### Selection of a crystal with a given minimum direct gap from a set of crystals of space group P3m1

A minimum direct gap of 1.55 eV, within 0.07 eV, is sought among 10 crystals of space group P3m1. For this purpose, the candidates are calculated individually with VASP at the PBEsol level. Prior to these calculations, all structures had been relaxed with LDA. For all candidates, the mean atomic mass is available beforehand. The values are listed below.

```
candidate,mean atomic mass (u)
AlGa2As3,65.2
Al2GaP3,36.1
GaInN2,53.1
MgCdS2,50.2
Cd2TeSe,107.8
Si3Ge,39.2
Al2AsP,40.0
TiSi7C8,21.3
AlGa2N3,34.7
AlGaInAs3,72.7
```

For crystals of space group P3m1, a higher mean atomic mass has been found in earlier results to go mostly with a smaller minimum direct gap, and the selection was guided accordingly. The first candidate is Al2GaP3, for which a minimum direct gap of 2.13 eV is obtained. With the result above the target, GaInN2 is selected next for its higher mean atomic mass of 53.1 u. This yields 0.42 eV. Assuming a linear relation between the last two points, the target corresponds to a mean atomic mass of roughly 41.9 u. Among the candidates left, Al2AsP is closest at 40.0 u, and it yields 2.04 eV. A crystal with a higher mean atomic mass is required because the result lies above the target. MgCdS2, with a mean atomic mass of 50.2 u, is calculated next and gives 2.00 eV. A mean atomic mass between 50.2 u and 53.1 u is indicated by the search rule together with the results obtained so far. Since no untried candidate has a mean atomic mass within these bounds, no further calculations were carried out. The closest result, 2.00 eV, was obtained for MgCdS2.